Among 15 hydrogen-doped crystals, the task is to find a crystal whose substitution energy is 2.281 eV to within 0.200 eV. The substitution energy is calculated with r2SCAN, in the unnamed plane-wave code, candidate by candidate. For each candidate, the change in volume per atom from earlier calculations is as follows.

```
candidate,crystal structure,defect,change in volume (%)
TaNbO5,Pm,"H-doped, cell of 28 atoms",-0.5
LiTi2O4,Imm2,"H-doped, cell of 35 atoms",0.2
CuO,P4_2/mmc,"H-doped, cell of 32 atoms",-1.3
Al3GaO6,Cm,"H-doped, cell of 40 atoms",2.1
LiF,rock salt,"H-doped, cell of 54 atoms",0.1
LiNbO3,R3c,"H-doped, cell of 70 atoms",0.2
Ca2SiO4,I4/mmm,"H-doped, cell of 35 atoms",1.1
Si2N2O,Cmc2_1,"H-doped, cell of 60 atoms",0.8
HfO2,Pca2_1,"H-doped, cell of 24 atoms",-0.4
La2O3,P-3m1,"H-doped, cell of 45 atoms",0.0
Ge,P6_3/mmc,"H-doped, cell of 48 atoms",-1.2
GeSnO4,P2/c,"H-doped, cell of 24 atoms",2.2
In2Si2O7,Fd-3m,"H-doped, cell of 44 atoms",0.0
Ca2SnO4,Pbam,"H-doped, cell of 56 atoms",0.6
NaLiNb2O6,R3,"H-doped, cell of 40 atoms",-0.2
```

For hydrogen-doped crystals, earlier data link a larger change in volume per atom to a higher substitution energy in most cases, and this steers the selection.

A first calculation, for H-doped HfO2, gives 6.366 eV. Too high, so the search moves to a smaller change in volume per atom and takes H-doped CuO, with −1.3 %. The result is 2.072 eV. By a linear estimate, the target corresponds to a change in volume per atom of about −1.3 %. Of the remaining candidates, H-doped Ge is closest at −1.2 %. Its result is 2.278 eV. The search ends with this crystal, which meets the target after three runs.